Choice of share of Se replaced by Te for a target formation energy of ZnCd3Se4 (P-43m)

The aim is to find the share of Se replaced by Te at which the formation energy of ZnCd3Se4 (P-43m) reaches -0.464 eV/atom, within 0.009 eV/atom. Calculations with PBE in GPAW 26.7.0 are used. Runs can be made at 0, 25, 50, 75 and 100 % and at no other settings.

A first run at 0 % gives -0.642 eV/atom.

With the value of the first run too low at the extreme setting, the search can proceed in one direction only. It continues with 25 %, giving -0.585 eV/atom.

A linear estimate from the last two runs gives about 78 %. The closest setting available is 75 %, which yields -0.493 eV/atom.

Fitting a straight line to the last two runs puts the target near 91 %. At 100 %, the nearest available setting, the result is -0.458 eV/atom.

This is within tolerance of the target, -0.464 eV/atom, and the search ends after four runs.